Our goal was a density of 2.129 g/cm³, within 0.030 g/cm³, for SiO2 (C2). The question was which pressure gave this, and we found out by calculation with PBE in VASP. We restricted ourselves to 0, 2.5, 5 and 10 GPa, because no calculations could be carried out at any other setting.

Our first run was at 0 GPa. It gave 1.900 g/cm³.

At this point the value was too low. We knew that pressure raises the density, so we chose 5 GPa as the next setting, on the side that this pointed to. It gave 2.109 g/cm³. This met the target of 2.129 g/cm³ within the tolerance, so we stopped.